Calculations with CHGNet 0.3.0+D3(BJ) in the chgnet package determine the biaxial strain in the (11-20) plane at which the volume per atom of SiC (P3m1) comes to 10.331 Å³, within 0.010 Å³. The accessible settings are limited to 0, +0.75, +1.5 and +2.25 %.

At +2.25 %, the first result is 10.505 Å³. With the value too high and given that stretching a crystal usually gives it more volume, the next run uses +0.75 %. It gives 10.333 Å³. The result is within the tolerance, so the search stops here, after two runs.